Goal: among 11 films that contain selenium, find one whose ionisation energy is 6.271 eV, allowing 0.050 eV either way. We run HSE06@PBE in GPAW for one candidate at a time. All geometries were relaxed with r2SCAN beforehand.

Earlier calculations give the band gap for each candidate:

```json
[
  {"candidate": "ZnCd2SeS2(100)", "crystal structure": "I-4m2", "film": "4.1 Å", "band gap (eV)": 2.87},
  {"candidate": "MgZnSeS(11-20)", "crystal structure": "P3m1", "film": "4.0 Å", "band gap (eV)": 4.05},
  {"candidate": "Zn4TeSe2S(100)", "crystal structure": "I-42m", "film": "14.2 Å", "band gap (eV)": 1.37},
  {"candidate": "Zn3SeS2(11-20)", "crystal structure": "P3m1", "film": "5.8 Å", "band gap (eV)": 3.38},
  {"candidate": "Mg4Se3S(11-20)", "crystal structure": "P-6m2", "film": "11.1 Å", "band gap (eV)": 3.09},
  {"candidate": "MgCd5SeS5(10-10)", "crystal structure": "P31m", "film": "12.4 Å", "band gap (eV)": 2.69},
  {"candidate": "ZrHfSe4(010)", "crystal structure": "P2_1/m", "film": "4.0 Å", "band gap (eV)": 2.69},
  {"candidate": "CdSe(110)", "crystal structure": "zinc blende", "film": "8.8 Å", "band gap (eV)": 2.11},
  {"candidate": "CaSe(001)", "crystal structure": "rock salt", "film": "11.8 Å", "band gap (eV)": 3.37},
  {"candidate": "Cd2SeS(100)", "crystal structure": "Pmn2_1", "film": "8.6 Å", "band gap (eV)": 2.32},
  {"candidate": "CdPbSe2(10-10)", "crystal structure": "P6_3mc", "film": "11.0 Å", "band gap (eV)": 1.96}
]
```

For films that contain selenium, earlier results suggest that the band gap and the ionisation energy tend to rise together: a larger band gap mostly means a higher ionisation energy. That guides which candidate to try. Our first calculation is for CdPbSe2(10-10). The result is 5.721 eV. To bring the value up, we choose a crystal with a larger band gap, namely MgCd5SeS5(10-10) (2.69 eV). The result is 6.740 eV. A straight line through the last two results puts the target at a band gap of about 2.35 eV. Of the candidates left, Cd2SeS(100) comes nearest (2.32 eV), and it gives 6.463 eV. A linear estimate based on the last two results lands at a band gap of about 2.06 eV. The nearest remaining candidate, CdSe(110) (2.11 eV), gives 6.272 eV. So this crystal matches within the tolerance, and the search stops here.